The aim is to find, among 11 crystals that contain silicon, a crystal whose maximum zone-centre phonon frequency without LO shift is 1029.51 cm⁻¹ to within 30.00 cm⁻¹. The maximum zone-centre phonon frequency without LO shift was computed with MACE-MPA-0 in MACE, one candidate at a time.

Below, the candidates are listed together with their mean nearest-neighbour distance from earlier calculations.

\begin{tabular}{lrr}
\hline
candidate & structure & mean nearest-neighbour distance (Å) \\
\hline
Si6Ge5Sn & P3m1 & 2.415 \\
W2SiGeO8 & P3m1 & 1.746 \\
Ni3IrSiGe3 & Pm & 2.375 \\
Si2CO6 & C2 & 1.496 \\
ZnSiO3 & R32 & 1.852 \\
Fe3Ni6Si2Ge & P-3m1 & 2.441 \\
Zn2SiSnN4 & Pc & 1.905 \\
Ti3Si3N8 & P-6 & 1.787 \\
WSiGe & Cmmm & 2.631 \\
Si7PbC8 & P3m1 & 1.927 \\
HfPtSi2 & Pmn2\_1 & 2.585 \\
\hline
\end{tabular}

Earlier results for crystals that contain silicon show that those with a larger mean nearest-neighbour distance mostly have a lower maximum zone-centre phonon frequency without LO shift. We use this to guide the choice of candidates.

For the first candidate, WSiGe, the calculation yields a maximum zone-centre phonon frequency without LO shift of 380.55 cm⁻¹. Too low a value calls for a smaller mean nearest-neighbour distance. The next candidate is ZnSiO3, at 1.852 Å, and it gives 784.27 cm⁻¹. This is below the target, so we turned to Si2CO6, whose mean nearest-neighbour distance of 1.496 Å is smaller. Its result is 1141.46 cm⁻¹. This is too high, so the next candidate should have a larger mean nearest-neighbour distance. We chose W2SiGeO8, with a mean nearest-neighbour distance of 1.746 Å, which gives 1050.14 cm⁻¹. With 1050.14 cm⁻¹, the result for W2SiGeO8 is within the tolerance, and the search ends after four runs.